**Screening of crystals that contain gallium for a target band gap**

Among 14 crystals that contain gallium, a crystal with a band gap of 0.60 eV, within 0.10 eV, is sought. Candidates are calculated one after the other with HSE06 in VASP. The crystal structures had been relaxed with PBEsol before these calculations were made. The mean atomic mass of each candidate is already known and is listed below.

| candidate | structure | mean atomic mass (u) |
|---|---|---|
| AlGaInAs3 | Cc | 72.72 |
| ScGaInN3 | P3m1 | 45.25 |
| Al3Ga3Sb2As2P2 | Pm | 62.12 |
| ScGaCu2O4 | P312 | 38.22 |
| GaB3SbAs3 | Ima2 | 56.08 |
| GaBiO3 | P6_3/mmc | 65.34 |
| GaInSbAs | R3m | 95.31 |
| Ga2SbN | P-4m2 | 68.80 |
| LuAlGa2O6 | R3 | 43.74 |
| AlGa2InS6 | R3 | 47.36 |
| CaGaGeH | P3m1 | 45.86 |
| Sc2AlGaN4 | P4/mmm | 30.33 |
| AlGa2InSb2AsP | Cm | 78.83 |
| GaInCu2Se4 | I-4 | 78.44 |

For crystals that contain gallium, it is known from earlier results that a higher mean atomic mass mostly goes with a smaller band gap. Candidates are chosen with this in mind.

A first calculation was made for Al3Ga3Sb2As2P2, giving 0.76 eV. That is too high, so the next candidate should have a higher mean atomic mass: GaBiO3, with a mean atomic mass of 65.34 u. It gives 2.50 eV. With GaBiO3, the result moved in the wrong direction, contrary to the rule of thumb. The mean atomic mass alone is evidently not decisive, and the search was carried on. Since the result was too high, GaInSbAs was chosen next for its higher mean atomic mass of 95.31 u. A value of 0.58 eV was obtained. This is the crystal that was looked for, and no further candidates are examined. In total, three runs were required.